Calculations with PBEsol in VASP 6.6.1 were run to find the share of P replaced by Sb that brought the Debye temperature of InP (zinc blende) to 190.4 K within 5.0 K. Only the settings 0, 25, 50, 75 and 100 % were available for runs.

At 25 %, the initial run yielded 256.4 K. The first value was above the target. A probe at 50 % was made next and yielded 230.4 K. A straight-line estimate through the last two results gave roughly 88 %. Rounded to the nearest available setting, 100 %, this yielded 192.8 K. At 100 %, the value of 192.8 K was within tolerance, and the search ended after three runs.